Finding the right biaxial strain in the (100) plane for a target density of Ti2Si3Ge (C2)

The question here: at what biaxial strain in the (100) plane does the density of Ti2Si3Ge (C2) reach 4.768 g/cm³, within 0.010 g/cm³? We answer it with PET-OMat-S calculations in UPET. In this set of calculations, runs are possible at -2, -1, 0, +1 and +2 % and nowhere in between.

A first run at −1 % comes out at 4.848 g/cm³. The current value is too high. From physics, stretching a crystal usually lowers its density, so the search moves on to +1 %. The result is 4.699 g/cm³.

Drawing a straight line through the last two results, we expect the target at about +0.1 %. At 0 %, the nearest setting we can use, the result is 4.773 g/cm³. That meets the target, so we stop after three runs.

The table below lists all the runs described above, in the order they were made.

```
strain (%),density (g/cm³)
-1,4.848
1,4.699
0,4.773
```